Runs with HSE06@PBE in GPAW 26.7.0 were used to locate the thickness of a film with (110) faces at which the minimum direct gap of GaAs (zinc blende) equals 1.25 eV to within 0.06 eV. Before these calculations, the structures had been relaxed with PBE. Runs are restricted to the following settings: 4.1, 10.2, 16.3 and 22.4 Å.

The first run is at 22.4 Å and gives 1.12 eV. The first result, taken at the outermost setting, was under the target. The search can only move one way from there, so 16.3 Å followed, giving 1.26 eV. The value is acceptably close to 1.25 eV, so no further runs are needed.